**Finding the biaxial strain in the (0001) plane at which ZnTe (wurtzite) has the desired density**

The aim is to find the biaxial strain in the (0001) plane at which the density of ZnTe (wurtzite) comes to 5.362 g/cm³, within 0.010 g/cm³. Calculations with PBE in VASP are used for this. The runs are restricted to the settings 0, +0.8, +1.6 and +2.4 %. Intermediate values cannot be computed.

At 0 %, the first calculation yields 5.426 g/cm³.

As stretching a crystal usually lowers its density, and the present result is too high, the setting +1.6 % lies on the appropriate side. Its run gives 5.298 g/cm³.

A straight line through the last two runs reaches the target at about +0.80 %. The nearest setting available is +0.8 %, which gives 5.362 g/cm³.

This is within the tolerance, and the search ends here.

The runs described above are tabulated here in chronological order.

```
strain (%)	density (g/cm³)
0	5.426
1.6	5.298
0.8	5.362
```